We determine the biaxial strain in the (110) plane at which the in-plane stress of Ba6SiGeO10 (I-42m) reaches -1.574 GPa to within 0.100 GPa, using PBEsol calculations performed with GPAW. The available runs are restricted to settings of -1, -0.5, +0.5 and +1 %.

An initial calculation at -0.5 % yields -0.745 GPa. The current value is too high. As more stretching needs more tensile stress, the appropriate next setting is -1 %, for which the calculation returned -1.524 GPa. The result agrees with the target of -1.574 GPa within the tolerance, which concludes the search.